**Tuning the volume per atom of InN (rock salt) by share of In replaced by Sc**

At which share of In replaced by Sc does the volume per atom of InN (rock salt) reach 12.1 Å³, within 0.1 Å³? This was determined by LAK calculations in VASP 6.6.1. Results can be obtained at 0, 25, 50, 75 and 100 %, but not at intermediate or further settings.

The first run, at 50 %, gives 12.4 Å³. Being above the target, the first value does not by itself indicate how to proceed, so 75 % is tried next and gives 12.0 Å³. As this lies within the tolerance around the target value, 12.1 Å³, the search stops here after two runs.